The target is a density of 3.580 g/cm³ for Si5Ge3 (P-43m), within 0.007 g/cm³. The corresponding biaxial strain in the (110) plane is located by a sequence of PBEsol calculations in GPAW. Within the present scheme, calculations are possible exclusively at -3, -2, -1 and 0 %.

Starting at -3 %, the calculation returns 3.675 g/cm³.

The current value is too high. It is known that stretching a crystal usually lowers its density. The search therefore moves to -1 %, which yields 3.577 g/cm³.

The result is within the tolerance, so the search is complete after two runs.